**Finding a wanted band gap within crystals of space group P3m1**

This search looked for a band gap of 4.442 eV, within 0.100 eV, among 12 crystals of space group P3m1. The band gap was computed candidate by candidate with HSE06@PBE in GPAW 26.7.0. The calculations used structures relaxed beforehand with PBEsol.

The candidates and their known mean atomic masses are listed below.

| candidate | mean atomic mass (u) |
|---|---|
| AlGaIn6N8 | 56 |
| MgZn5Te3S3 | 69 |
| Ga3AsP2 | 58 |
| Hf2SiPbO8 | 60 |
| BaHfS3 | 82 |
| CaMg2BiP | 66 |
| MgGeO2 | 32 |
| Mg4SiSnO8 | 27 |
| Mg3Se2S | 44 |
| Mg6TeSe4S | 52 |
| Mg4GeSnO8 | 30 |
| Cd3Te2S | 104 |

Earlier results for crystals of space group P3m1 showed that those with a higher mean atomic mass mostly had a smaller band gap. This trend guided the choice of candidates. The first calculation, for MgGeO2, returned 1.716 eV. Since the value fell short of the target, Mg4SiSnO8 was chosen for its lower mean atomic mass of 27 u. Its result was 4.738 eV. A straight line through the last two results put the target at a mean atomic mass of about 27 u. Of the remaining candidates, Mg4GeSnO8 came nearest (30 u) and gave 4.394 eV. It matched 4.442 eV within the tolerance, which identified it as the crystal looked for. The search took three runs.